We want the strain along [010] under uniaxial stress at which WMoO6 (Amm2) has an electronic permittivity of 5.55, give or take 0.02. The runs below use PBE in VASP. For this one, runs can be done at -1.5, 0, +1.5 and +3 % and nowhere in between.

The run at 0 % is the starting point, and it yields 5.68. Too high, but a single run doesn't show the trend. A second run at +3 % gives 5.41.

A linear estimate from the last two runs says about +1.4 %. So the next run is at +1.5 %, the nearest available, giving 5.55. That is within the tolerance, so the search stops here.